The task is to pick from 13 crystals of space group P-6m2 the one whose elastic constant C12 is 191 GPa, to within 5 GPa. Each candidate in turn is calculated with PBEsol, using the unnamed code. Each candidate's mean nearest-neighbour distance, taken from earlier calculations:

| candidate | mean nearest-neighbour distance (Å) |
|---|---|
| Ti12GaIn2Sn | 2.85 |
| Cu6PtRh | 2.55 |
| TiTa2CN2 | 2.19 |
| Sc2AlGaO6 | 1.94 |
| Au2PdPt | 2.79 |
| Al2GaInO6 | 1.97 |
| YAlN2 | 2.15 |
| Ti2BrN | 2.29 |
| NbRuMoC | 2.27 |
| Mg2TeSe | 2.82 |
| La2HSeSF | 2.59 |
| LaScO3 | 2.21 |
| TiAgPt2 | 2.70 |

A guide for crystals of space group P-6m2: when the mean nearest-neighbour distance is larger, the elastic constant C12 is mostly lower. Earlier results show this.

Au2PdPt is tried first. Its elastic constant C12 is 174 GPa. That is too low. So we take a crystal with a smaller mean nearest-neighbour distance: TiAgPt2, at 2.70 Å. It gives 142 GPa. The rule of thumb failed for TiAgPt2. Its result is further from the target, so mean nearest-neighbour distance is not the whole story. The search continues. Since the value is too low, the next candidate has a smaller mean nearest-neighbour distance. That is Cu6PtRh, with 2.55 Å. Its result is 193 GPa. So this crystal is the one. The search took three runs.